Setting the lattice parameter a of Si3Ge (R3m) by adjusting the share of Ge replaced by C

The lattice parameter a of Si3Ge (R3m) should come to 3.802 Å, within 0.030 Å. Runs with PBEsol in VASP search for the share of Ge replaced by C that gives it. The only available settings are 0, 25, 50, 75 and 100 %.

The first run, at 0 %, gives 3.880 Å.

Because the first run already sits at the end of the available range and its result is too high, the search continues on the one remaining side with 25 %, which yields 3.781 Å.

The target, 3.802 Å, is reached within tolerance, so the search ends here after two runs.